The task is to find which of 9 films that contain lanthanum has a density of states near the Fermi level of 0.36 states/eV per atom, within 0.03 states/eV per atom. Single-candidate runs with PBEsol in the unnamed code are used. Values of the mean nearest-neighbour distance from earlier calculations are given for each candidate in the table below.

| candidate | crystal structure | film | mean nearest-neighbour distance (Å) |
|---|---|---|---|
| LaRhSi3(100) | I4mm | 10.6 Å | 2.50 |
| LaRhSi(001) | P2_13 | 6.3 Å | 2.45 |
| LaScSb(100) | I4/mmm | 4.5 Å | 3.02 |
| LaC2(001) | I4/mmm | 16.3 Å | 1.72 |
| LaCoSi(100) | P4/nmm | 10.0 Å | 2.45 |
| Th3LaZn2(110) | Fmm2 | 9.7 Å | 2.96 |
| Th3La2N5(001) | – | 13 Å, La at the surface | 2.44 |
| La2Co3(110) | Cmce | 8.5 Å | 2.41 |
| LaBi2(110) | Cmce | 9.2 Å | 3.19 |

The selection uses a trend seen in earlier results for films that contain lanthanum: a larger mean nearest-neighbour distance mostly comes with a higher density of states near the Fermi level.

Starting with LaRhSi(001) gives 0.62 states/eV per atom. The value is above the target. The next candidate, La2Co3(110), has a smaller mean nearest-neighbour distance (2.41 Å) and gives 1.01 states/eV per atom. The result for La2Co3(110) moved away from the target, against the rule of thumb. The mean nearest-neighbour distance is therefore not all that counts. The search continues. Since the result exceeds the target, the search turns to LaC2(001), whose mean nearest-neighbour distance is smaller, at 1.72 Å. Its result is 0.37 states/eV per atom. This is within the tolerance of the target, so this crystal is the one sought.